Calculations with PBE+D3(BJ) in GPAW were used to find the biaxial strain in the (0001) plane that brought the mean nearest-neighbour distance of W4Se5S3 (P3m1) to 2.456 Å, within 0.002 Å. Only the settings -3, -1.5, 0, +1.5 and +3 % were available for runs.

Started at 0 %. Result: 2.472 Å. So far the result was too high. It is known that stretching a crystal usually moves its atoms apart. On that basis -1.5 % was chosen next. It gave 2.463 Å. A linear estimate placed the target at about -2.7 %. The run was made at -3 % instead, as the nearest possible setting, and gave 2.455 Å. That met the target within the tolerance. The search was closed after three runs.